### Searching crystals that contain potassium for a crystal of given mean nearest-neighbour distance

I looked for a crystal among 11 crystals that contain potassium whose mean nearest-neighbour distance is 2.20 Å to within 0.05 Å, computing one at a time with MACE-MPA-0 in MACE.

Candidates and their known mean atomic mass:

```
candidate           mean atomic mass (u)
KLi7O4 (P-43m)                      12.6
KBaNbPbO6 (F-43m)                   57.3
KNbO3 (P4mm)                        36.0
KYTaAlO6 (P4mm)                     43.2
KBa2Na3Sn2O8 (P1)                   46.8
KBi2 (cubic Laves)                 152.4
KSbO3 (R-3)                         41.8
K4AgAuBi2 (C2/m)                   109.9
KYPdO3 (Imm2)                       47.1
K3BiCl6 (Fm-3m)                     53.9
K2MgO2 (Immm)                       26.9
```

Earlier results for crystals that contain potassium show that a higher mean atomic mass mostly goes with a larger mean nearest-neighbour distance, which guides the choice here.

The first candidate is KYTaAlO6, with a mean nearest-neighbour distance of 2.07 Å.

Fell short. Next, KBaNbPbO6, whose mean atomic mass is higher at 57.3 u, gives 2.23 Å.

That is the one, so no further candidates need to be checked.